Among 13 crystals of space group Pm, I look for one with a minimum direct gap of 3.5 eV, allowing 0.1 eV either way. Each candidate is calculated separately with HSE06@PBE in GPAW 26.7.0. Before these calculations, I relaxed the crystal structures with PBEsol. The following list shows the mean atomic mass of all candidates, which is available before the search begins.

```json
[
  {"candidate": "Zn6Cd2TeSeS6", "mean atomic mass (u)": 64},
  {"candidate": "Si3Ge2SnN8", "mean atomic mass (u)": 33},
  {"candidate": "CdZnS2", "mean atomic mass (u)": 60},
  {"candidate": "SiGe", "mean atomic mass (u)": 50},
  {"candidate": "Zn3CdS4", "mean atomic mass (u)": 55},
  {"candidate": "Zn3CdTe4", "mean atomic mass (u)": 102},
  {"candidate": "ZrSi2GeO8", "mean atomic mass (u)": 29},
  {"candidate": "Zn4SeS3", "mean atomic mass (u)": 55},
  {"candidate": "Zn3CdSeS3", "mean atomic mass (u)": 60},
  {"candidate": "Zn3CdSe4", "mean atomic mass (u)": 78},
  {"candidate": "Al4Ga4As5P3", "mean atomic mass (u)": 53},
  {"candidate": "Al3GaO6", "mean atomic mass (u)": 25},
  {"candidate": "HfSi5N8", "mean atomic mass (u)": 31}
]
```

For crystals of space group Pm, earlier results suggest that the minimum direct gap is mostly smaller where the mean atomic mass is higher. I let this guide the search.

For SiGe, the first crystal I calculate, the result is 1.1 eV. The result lies below the target. Next I take ZrSi2GeO8, with a lower mean atomic mass of 29 u, and obtain 3.5 eV. This is the crystal I was looking for, so the search ends here.